Which of 10 crystals that contain yttrium has a longitudinal speed of sound of 6.441 km/s, within 0.100 km/s? The longitudinal speed of sound is calculated with PET-OMat-S in UPET, one candidate at a time.

Earlier calculations provide the volume per atom of every candidate, listed below.

| candidate | volume per atom (Å³) |
|---|---|
| Y4InAgHg2 (R-3m) | 25.695 |
| YAl8Ru4 (I4/mmm) | 15.982 |
| YHfN2 (P4/mmm) | 12.977 |
| YSc2InN4 (Cm) | 12.723 |
| LaYGa4Rh6 (P6/mmm) | 17.575 |
| Y2ScGaN4 (P-42m) | 15.667 |
| LiY2MgNi (Cmmm) | 23.109 |
| YMgAuPb (F-43m) | 23.660 |
| YMnGa (P4/nmm) | 19.774 |
| Y4MnFe3Si4 (P-4m2) | 17.881 |

For crystals that contain yttrium, earlier results link a larger volume per atom mostly to a lower longitudinal speed of sound. The search uses this to choose candidates. Starting with Y4InAgHg2 gives 3.313 km/s. Too low, hence a smaller volume per atom. YAl8Ru4, at 15.982 Å³, gives 6.308 km/s. A straight line through the last two points calls for a volume per atom of about 15.551 Å³. Y2ScGaN4, whose volume per atom is 15.667 Å³, comes nearest and gives 6.226 km/s. With Y2ScGaN4, the result moves away from the target despite its volume per atom. The search proceeds. To bring the value up, YHfN2 with a smaller volume per atom (12.977 Å³) is calculated next: 6.459 km/s. The value falls inside the tolerance, so the search stops with this crystal.